**Looking through crystals that contain palladium for a target maximum atomic spin moment**

You wanted to know which of the 12 crystals that contain palladium has a maximum atomic spin moment of 2.90 μB, within 0.10 μB. Since the maximum atomic spin moment has to be calculated for one candidate at a time, I ran them one after another with AM05 in SIESTA 5.4.2. The geometries come from an earlier relaxation with PBE, not from these calculations. From earlier calculations, the density of states near the Fermi level of each candidate is already known, as the table below shows.

```
candidate           DOS within 0.2 eV of the Fermi level (states/eV per atom)
CoNiPdPt (Cmmm)                                                           1.3
VPd3 (Cu3Au type)                                                         1.2
FePd (R-3m)                                                               1.0
MnFeNi5Pd (Amm2)                                                          0.7
NiAu2Pd2Pt3 (Fmm2)                                                        1.4
Pd3Ru3Si2Ge (P-6)                                                         1.0
FeNiPdPt (Cmmm)                                                           1.0
CoPd3 (Cu3Au type)                                                        1.7
Ni3Pd (Cu3Au type)                                                        1.8
Mn2Fe2Ni3Pd (Pmmm)                                                        1.1
FePd (P4/mmm)                                                             0.7
CrNiPdPt (Cmmm)                                                           1.3
```

Since earlier results for crystals that contain palladium show that a higher density of states near the Fermi level mostly comes with a smaller maximum atomic spin moment, I let this guide the choice.

1. I started with VPd3, whose maximum atomic spin moment came out at 1.46 μB.
2. This was too low, which called for a lower density of states near the Fermi level. I chose FePd (P4/mmm) at 0.7 states/eV per atom, and the result was 2.95 μB.

This is therefore the crystal the search was meant to find, reached after two runs.